This entry records a search among 12 crystals of space group Cmme for one with a formation energy of −0.63 eV/atom, to within 0.08 eV/atom. Candidates are calculated one after another using SevenNet-l3i5 in SevenNet 0.13.0. For all candidates, the mean atomic mass is available in advance. The values are as follows.

```
candidate	mean atomic mass (u)
LiCuO	29
NaAuSe	100
Li3InSe2	49
Mg2ZnSiO5	25
InAuO	109
HfCoIrSi2	97
TaCoIrSi2	98
TiCoIrSi2	71
Cd2ClOF	59
NbW	138
Ba2ClOF	69
Pb2ClOF	97
```

Previous results for crystals of space group Cmme point to a common tendency, namely that a higher mean atomic mass mostly accompanies a higher formation energy. This informs the choice.

The first calculation, for LiCuO, yielded −1.05 eV/atom.

The value lies below the target. The next calculation was for Li3InSe2, which has a higher mean atomic mass (49 u), and the result was −0.70 eV/atom.

This identifies the crystal in question, and no further candidates were examined.